This entry determines, by PBEsol calculations in the unnamed plane-wave code, the share of Ga replaced by Re at which GaN (wurtzite) attains a maximum gap near the Fermi level of 1.92 eV within 0.01 eV. For this question I am restricted to runs at 0, 2.78, 4.17 and 6.25 %.

I start at 0 % and obtain 1.87 eV. I began at an extreme setting, and the value came out too low. That leaves the settings on a single side, and of these I take 4.17 % next. The result is 1.98 eV. The linear estimate through the last two points is 1.9 %. Taking the nearest available setting, 2.78 %, I obtain 1.92 eV. The result falls inside the tolerance, and I stop the search at this point.

I list all runs described above in the order in which I made them.

| share replaced (%) | max. gap near the Fermi level (eV) |
|---|---|
| 0 | 1.87 |
| 4.17 | 1.98 |
| 2.78 | 1.92 |